This section searches 16 crystals of space group Pmn2_1 that contain oxygen for a formation energy of -1.550 eV/atom within 0.050 eV/atom. Each candidate is calculated in turn with PBE+U in VASP. Previous calculations already determine the volume per atom for every candidate, which the table summarises.

```
candidate   volume per atom (Å³)
NaVCrO5                     13.3
Na3Li2VO4                   12.4
Na2FeSnO4                   15.5
KVCrO5                      15.4
Na4CoAgO4                   14.9
Na3Li2NiO4                  12.3
K5MnO4                      19.8
Li2VAgO4                    12.5
Mg2Mn2CrO8                  10.6
BaCr2O4                     14.1
KNbMn3O9                    12.7
EuBe2Si2O7                  11.1
CaYMn2O6                    11.2
CaNdMn2O6                   11.5
LiVCrO5                     12.5
Li3VO4                      11.0
```

The choice follows a trend from earlier results for crystals of space group Pmn2_1 that contain oxygen: where the volume per atom is larger, the formation energy is mostly higher as well.

Our first calculation, for EuBe2Si2O7, gives a formation energy of -3.271 eV/atom. The value falls short of the target, so we move to K5MnO4, whose volume per atom of 19.8 Å³ is larger. It gives -1.573 eV/atom. This crystal meets the target of -1.550 eV/atom, and the search stops.